At what strain along [010] under uniaxial stress does the mean nearest-neighbour distance of Li2CoGeO4 (P2/m) come to 1.973 Å, within 0.001 Å? To answer this, we ran calculations with PBEsol in VASP 6.6.1 at a sequence of settings. Only the settings -1, 0, +1 and +2 % were available for runs, and no values between them have been computed.

A first run at +2 % yielded 1.980 Å.

The value obtained so far was too high, and since stretching a crystal usually moves its atoms apart, the search moved to 0 %, which gave 1.973 Å. That is close enough to the target of 1.973 Å, and no further runs were needed.